## Locating a given density among crystals of space group P6/mmm

This record addresses the following question: which of 16 crystals of space group P6/mmm has a density of 3.120 g/cm³, within 0.300 g/cm³? The density is calculated for one candidate at a time with PBE in VASP.

The mean atomic mass of each candidate is already known and is listed below.

\begin{tabular}{lr}
\hline
candidate & mean atomic mass (u) \\
\hline
Ga5N2 & 53.80 \\
MgCd2Te3 & 105.32 \\
Ti4C3 & 32.50 \\
Sr3B2 & 56.90 \\
Mg2Zn3O & 43.46 \\
K3ScSi & 38.07 \\
AuSbAs4 & 103.07 \\
TaIn2 & 136.86 \\
Si5O & 26.07 \\
Cd2Se3 & 92.35 \\
Pd4B & 87.30 \\
YHgTe2 & 136.17 \\
BaC3 & 43.34 \\
CsSc2 & 74.27 \\
Si2Br3 & 59.18 \\
Na5H & 19.33 \\
\hline
\end{tabular}

The search draws on a tendency seen in earlier results for crystals of space group P6/mmm, where those with a higher mean atomic mass mostly also have a higher density.

For Ga5N2, the first crystal calculated, the density is 4.670 g/cm³. As the result exceeds the target, the next candidate should have a lower mean atomic mass. Ti4C3, with 32.50 u, yields 3.334 g/cm³. This value lies within the tolerance, which identifies the crystal sought. The search stops after two runs.